Matching a desired volume per atom within a set of crystals of space group P4/mmm

The task is to pick, from 10 crystals of space group P4/mmm, a crystal with a volume per atom of 13.09 Å³ within 0.40 Å³. We calculate the volume per atom with PBE in Quantum ESPRESSO, one candidate at a time.

For each candidate, the mean atomic mass is known in advance, as listed here.

```json
[
  {"candidate": "NaBi", "mean atomic mass (u)": 116.0},
  {"candidate": "BaPd2P2", "mean atomic mass (u)": 82.4},
  {"candidate": "VGaPb2O6", "mean atomic mass (u)": 63.1},
  {"candidate": "Co2NiIr", "mean atomic mass (u)": 92.2},
  {"candidate": "In3Ni9C", "mean atomic mass (u)": 68.1},
  {"candidate": "Fe4Co3Ni", "mean atomic mass (u)": 57.4},
  {"candidate": "TaNbRu2", "mean atomic mass (u)": 119.0},
  {"candidate": "LaYGa2O6", "mean atomic mass (u)": 46.3},
  {"candidate": "ZrTaN2", "mean atomic mass (u)": 75.0},
  {"candidate": "Al2NiRh", "mean atomic mass (u)": 53.9}
]
```

Earlier results help here. Among crystals of space group P4/mmm, those whose mean atomic mass is higher mostly have a volume per atom that is larger, and this guides the choice.

Starting with NaBi, we obtain 29.01 Å³. The result is too high. Following the rule of thumb, we pick Al2NiRh, which has a lower mean atomic mass of 53.9 u, and obtain 12.87 Å³. This is the crystal we wanted, and the search ended after two runs.